Bulk modulus of crystals of space group Cmme: screening for a target value

Which of 14 crystals of space group Cmme has a bulk modulus of 57 GPa, within 6 GPa? The bulk modulus is calculated with PET-MAD-S 1.6 in UPET 0.3.1, one candidate at a time. For reference, the mean nearest-neighbour distance of each candidate, known from previous calculations, is tabulated here.

| candidate | mean nearest-neighbour distance (Å) |
|---|---|
| TaWMo4 | 2.726 |
| Cu3AsP | 2.327 |
| Zn3AsP | 2.463 |
| WSiGe | 2.614 |
| ZrAl4Cu | 2.580 |
| Cd3BiAs | 2.792 |
| Mg3AsP | 2.605 |
| WMoSi4 | 2.581 |
| NbMo | 2.732 |
| Al4CuW | 2.571 |
| Cd3SbAs | 2.769 |
| Cd3AsP | 2.693 |
| Zr2HfTiN4 | 2.222 |
| SnBi2Se4 | 2.925 |

For crystals of space group Cmme, a larger mean nearest-neighbour distance has mostly been found together with a lower bulk modulus in earlier results. The next candidate was selected on this basis.

First run, Zn3AsP: bulk modulus 73 GPa.

To bring the value down, Al4CuW is calculated (mean nearest-neighbour distance 2.571 Å, larger): 100 GPa.

The result for Al4CuW moved away from the target, against the rule of thumb. The mean nearest-neighbour distance is therefore not all that counts. The search is continued. To bring the value down, Cd3AsP is calculated (mean nearest-neighbour distance 2.693 Å, larger): 57 GPa.

This matches the target within the tolerance, and the search ends with this crystal.